The aim is to find the thickness of a film with (111) faces at which the density of states near the Fermi level of Ni (fcc) equals 1.814 states/eV per atom to within 0.006 states/eV per atom. Calculations were performed with PBE in VASP. The computed settings are restricted to 6.1, 8.1, 10.2 and 12.2 Å.

At 6.1 Å, the first calculation yields 1.899 states/eV per atom. A value that is too high at the very end of the range leaves only the settings on one side to be tried, and the search accordingly moved to 8.1 Å, where the result was 1.811 states/eV per atom. This meets the target within the tolerance, so the search terminates.